For SiGe (R-3m), the aim is to find the thickness of a hydrogen-capped film with (11-20) faces at which the band gap becomes 1.753 eV, within 0.080 eV. This was done with GLLB-SC, using GPAW. These values were computed on structures that had already been relaxed with PBE. I should say that runs are possible at 4, 6, 7.9 and 9.9 Å and at nothing in between.

The first run was at 4 Å, with a result of 3.088 eV.

Next comes 7.9 Å, with a result of 1.745 eV. The reason for this choice is that the first run, at an end of the available settings, gave a value that was too high, which leaves only one side open.

This result is close enough to 1.753 eV, so no further runs are needed. The search took two runs in total.